**Identifying a crystal with a specified formation energy among crystals of space group R-3**

Among 11 crystals of space group R-3, one with a formation energy of -0.2489 eV/atom within 0.0500 eV/atom is sought. Each candidate is calculated separately using rVV10 in VASP 6.6.1. The following table gives the known mean atomic mass of every candidate.

```
candidate  mean atomic mass (u)
ZnSiSe3                   66.08
SiBiTe3                  123.97
Au2ReCl6                  88.09
Na2ReCl6                  49.43
Ag2ReCl6                  68.29
MgAsSe3                   67.23
InGeTe3                  114.05
ZnGeSe3                   74.98
Li2ReCl6                  45.87
CrSiTe3                   92.58
MgPSe3                    58.44
```

Among crystals of space group R-3, a higher mean atomic mass has mostly gone together with a higher formation energy in earlier results, and the choice was made accordingly.

The first calculation is for SiBiTe3 and gives -0.1572 eV/atom. Too high a value calls for a lower mean atomic mass. The next candidate, InGeTe3 with 114.05 u, gives -0.1575 eV/atom. The result is too high, so a crystal with a lower mean atomic mass is chosen next: CrSiTe3, with 92.58 u. It gives -0.1154 eV/atom. The rule of thumb fails for CrSiTe3, whose result is further from the target. So the mean atomic mass is not the only relevant quantity. Since the value is too high, the next candidate should have a lower mean atomic mass. ZnGeSe3 (74.98 u) is chosen and gives -0.2320 eV/atom. Since the result agrees with -0.2489 eV/atom, this crystal is the one that was looked for.